### The effective electron mass across crystals that contain oxygen: a search for a set value

The aim is to identify, among 10 crystals that contain oxygen, a crystal whose effective electron mass is 0.26 mₑ within 0.05 mₑ. Candidates are calculated sequentially with LDA, using CP2K. The crystal structures had been relaxed beforehand with PBEsol. Earlier calculations give the following values of minimum direct gap for the candidates.

| candidate | structure | minimum direct gap (eV) |
|---|---|---|
| MgAlGa3CdO8 | R3m | 2.5 |
| MgHgGeSnO6 | R3 | 1.2 |
| KYTi2O6 | Amm2 | 2.7 |
| Zn3In2GeO8 | Cm | 0.9 |
| LaP3O8 | Cm | 4.6 |
| Sc2ZnO4 | spinel | 2.9 |
| ScBO3 | R-3c | 4.1 |
| Ge3N2O3 | Cmc2_1 | 1.2 |
| ZnSiO3 | Ibam | 3.6 |
| YGa2InO6 | P-3m1 | 2.1 |

Among crystals that contain oxygen, a larger minimum direct gap has in earlier results mostly gone with a larger effective electron mass, and the choice is made accordingly.

For the first candidate, ZnSiO3, the effective electron mass comes out as 0.52 mₑ. The result is too high. The next candidate therefore has a smaller minimum direct gap: Sc2ZnO4, at 2.9 eV, which gives 0.43 mₑ. With the value too high, the next choice is MgAlGa3CdO8, whose minimum direct gap of 2.5 eV is smaller. The calculation gives 0.26 mₑ. The result agrees with the target of 0.26 mₑ within the tolerance, and this crystal is therefore the one that was sought.